Search for the biaxial strain in the (001) plane at which Si3Ge2Sn3C4 (Cm) reaches a given mean nearest-neighbour distance

For Si3Ge2Sn3C4 (Cm), the biaxial strain in the (001) plane is varied until the mean nearest-neighbour distance comes to 2.057 Å within 0.001 Å. Runs use VASP 6.6.1 with r2SCAN. Runs are possible only at -1.6, -0.8, 0, +0.8 and +1.6 %.

The search starts at -0.8 % with a result of 2.051 Å. So far the value is too low. Given that stretching a crystal usually moves its atoms apart, 0 % is run next and produces 2.057 Å. That is close enough to 2.057 Å, and no further runs are made.